The question is which of 10 crystals of space group P-3m1 has an effective hole mass of 1.214 mₑ, within 0.040 mₑ. It is answered by calculating the effective hole mass of the candidates one by one, with PBE in the unnamed plane-wave code.

Earlier calculations have provided the band gap of all candidates. They are collected in the following table.

| candidate | band gap (eV) |
|---|---|
| V2In4O7 | 0.77 |
| LuYAl2O6 | 3.47 |
| LaYAl2O6 | 3.42 |
| YGa2N3 | 1.14 |
| Sc2O3 | 3.42 |
| HgSnPb4Se6 | 0.32 |
| ScGaAu2S4 | 0.81 |
| GdScO3 | 2.74 |
| La2ScAl3O9 | 2.06 |
| MgSnPb4Te6 | 0.63 |

Among crystals of space group P-3m1, a larger band gap has mostly been found together with a larger effective hole mass in earlier results. The search is guided by this rule.

First, V2In4O7 is calculated, and a value of 0.274 mₑ is found. This result is too low, so a crystal with a larger band gap is chosen next: Sc2O3, whose band gap is 3.42 eV. It gives 0.822 mₑ. The result lies below the target. For this reason LuYAl2O6 is taken next, as its band gap is larger (3.47 eV). A value of 1.252 mₑ is obtained. The crystal that was sought has thus been found.